The aim is to find, among 15 crystals of space group R3m, one with a bulk modulus of 326 GPa, within 10 GPa. Candidates are calculated one after the other with SevenNet-l3i5 in SevenNet 0.13.0.

Known values of the volume per atom, from previous calculations, for all candidates:

| candidate | volume per atom (Å³) |
|---|---|
| ScGaCuO4 | 11.6 |
| HfTi4V2N7 | 9.6 |
| Bi3Sb5 | 34.0 |
| MgSnAs2 | 28.5 |
| CdGeN2 | 14.0 |
| Zn4CdTe4Se | 29.6 |
| Ga5SbAs3P | 24.2 |
| MgZn4S5 | 20.8 |
| Zr5AlSiC3 | 16.2 |
| TiTa3NbC5 | 11.1 |
| ZrSi7C8 | 11.2 |
| AlIn4N5 | 15.0 |
| B5SbAs4 | 14.7 |
| HfMoCN | 11.2 |
| Nb2Co7WMo3 | 13.1 |

The choice of the next candidate follows a trend from earlier results for crystals of space group R3m: where the volume per atom is larger, the bulk modulus is mostly lower.

For MgZn4S5, the first candidate, the bulk modulus is 67 GPa. The result falls short of the target. Next comes TiTa3NbC5, whose volume per atom is smaller at 11.1 Å³. Result: 293 GPa. Fitting a straight line to the last two points places the target near a volume per atom of 9.7 Å³. HfTi4V2N7, with 9.6 Å³, is nearest among those left and yields 319 GPa. This matches 326 GPa within the tolerance. The search ends here.